Among 8 crystals that contain gallium, we look for a density of states near the Fermi level of 0.118 states/eV per atom within 0.010 states/eV per atom. Candidates are run one after another with LDA in Quantum ESPRESSO. Prior to these calculations, each structure was relaxed using r2SCAN+D3(BJ). Each candidate's mean atomic mass is known beforehand and given below.

\begin{tabular}{lr}
\hline
candidate & mean atomic mass (u) \\
\hline
Ga2CdSiO6 (P-6m2) & 38 \\
ZnGa2GeO6 (P-6m2) & 37 \\
Ga2CuSiO6 (P-6m2) & 33 \\
GaS (P6\_3/mmc) & 51 \\
GaAuIN (R3m) & 102 \\
GaS (NiAs type) & 51 \\
Ga2GeTe4 (R-3m) & 103 \\
HfZnGa2O6 (P-6m2) & 48 \\
\hline
\end{tabular}

Guiding the search is a trend seen earlier in crystals that contain gallium, whose members with a higher mean atomic mass mostly show a higher density of states near the Fermi level.

1. Starting from ZnGa2GeO6, the calculated density of states near the Fermi level is 0.067 states/eV per atom.
2. Too low. Moving to a higher mean atomic mass, we try HfZnGa2O6 (48 u) and get 0.111 states/eV per atom.

The search is therefore over: this crystal meets 0.118 states/eV per atom.